Finding the pressure that gives MoC (WC type) the wanted c-axis Drude plasma energy

The aim of this search is the pressure that brings the c-axis Drude plasma energy of MoC (WC type) to 3.903 eV within 0.007 eV. All runs use PBE in VASP. For this question I am limited to the settings 0, 3, 6, 9 and 12 GPa, and I cannot place runs between them.

At 0 GPa I get 3.824 eV. First run: extreme setting, value too low. Remaining settings lie on one side. Run at 6 GPa gives 3.903 eV. Since this is within the tolerance, no further runs were needed.